Which of 8 films with (111) faces that contain chlorine has an ionisation energy of 7.089 eV, within 0.060 eV? The ionisation energy is calculated with r2SCAN in GPAW 26.7.0, one candidate at a time. For the candidates, earlier calculations provide the band gap listed here.

| candidate | crystal structure | film | band gap (eV) |
|---|---|---|---|
| Rb2PdCl6(111) | Fm-3m | 22.8 Å | 1.5 |
| CaCl2(111) | fluorite | 11.5 Å | 5.7 |
| Cs2SnCl6(111) | Fm-3m | 6.0 Å | 3.5 |
| BaCl2(111) | fluorite | 4.2 Å | 5.9 |
| Cs2TeCl6(111) | Fm-3m | 6.0 Å | 3.0 |
| Rb2TeCl6(111) | Fm-3m | 6.1 Å | 2.9 |
| Ca3Cl2F4(111) | – | 9 Å, Cl at the surface | 6.1 |
| Rb2SnCl6(111) | Fm-3m | 17.5 Å | 3.2 |

In earlier results for films with (111) faces that contain chlorine, crystals with a larger band gap mostly show a higher ionisation energy, and the candidates are chosen accordingly.

Starting with CaCl2(111), the ionisation energy comes out as 7.700 eV.

Too high. Next comes Cs2SnCl6(111), whose band gap is smaller at 3.5 eV, and it gives 7.125 eV.

This is within the tolerance of the target, so this crystal is the one sought.